## Which of the crystals of space group P3m1 that contain nitrogen has the wanted formation energy

We search 12 crystals of space group P3m1 that contain nitrogen for a formation energy of -1.122 eV/atom, within 0.050 eV/atom. Candidates are calculated one by one with AM05 in SIESTA 5.4.2.

The mean nearest-neighbour distance of every candidate is known from earlier calculations. The table lists them.

```
candidate,mean nearest-neighbour distance (Å)
YScGaN3,2.2446
InAlN2,1.9827
TiNbCN,2.1817
TaNbN,2.1522
TiMoN2,2.1316
Mn2NCl,1.9500
ZrMoN2,2.2102
Ga3InAsN3,2.0526
GaInN2,2.0053
Ta3VN2,2.1058
HfTiVN3,2.1198
TaVN,2.0508
```

In crystals of space group P3m1 that contain nitrogen, a larger mean nearest-neighbour distance tends to come with a lower formation energy. Earlier results show this, and it steers the next pick.

The first candidate is GaInN2. Its formation energy comes out as -0.275 eV/atom. That is too high. So we take a crystal with a larger mean nearest-neighbour distance: TiNbCN, at 2.1817 Å. It gives -0.963 eV/atom. The last two results, joined by a straight line, point to a mean nearest-neighbour distance of about 2.2225 Å. Nearest among the remaining crystals is ZrMoN2, with 2.2102 Å. Its result is -1.123 eV/atom. That matches the target of -1.122 eV/atom. The search ends here.